Suppose we want the volume per atom of SiO2 (C222_1) to be 15.8 Å³, within 0.1 Å³. At which strain along [100] under uniaxial stress does this happen? We find out through calculations with PBEsol, run in VASP. Only -2, -1, 0, +1 and +2 % are available as settings for the runs, and any answer must be chosen from among them.

The first run is made at 0 % and gives a value of 15.4 Å³. Because the current value is too low, we need to push it the other way. Here a basic physical fact helps: stretching a crystal usually gives it more volume. Following it, we choose +1 % and obtain 15.6 Å³. A straight line through the last two runs reaches the target at about +2.0 %. The nearest setting available is +2 %, and it gives 15.8 Å³. That result is close enough to the target, 15.8 Å³, and the search ends after three runs.

The table below lists every run described above, in the order in which we carried them out.

```
strain (%),volume per atom (Å³)
0,15.4
1,15.6
2,15.8
```